# Finding the share of Hg replaced by Zn that gives HgTe (zinc blende) its wanted density

At which share of Hg replaced by Zn does the density of HgTe (zinc blende) reach 7.0 g/cm³, within 0.1 g/cm³? Calculations with PBEsol in GPAW answer this. The available runs use 0, 25, 50, 75 and 100 %, and nothing lies in between.

At 25 %, the first calculation yields 7.5 g/cm³. This is too high, and a single run does not show which way to go. A second run at 75 % gives 6.4 g/cm³. Drawing a straight line through the last two results, we expect the target at about 48 %. The closest setting we can use is 50 %, which yields 7.0 g/cm³. The search ends here, since the result matches 7.0 g/cm³ within the tolerance.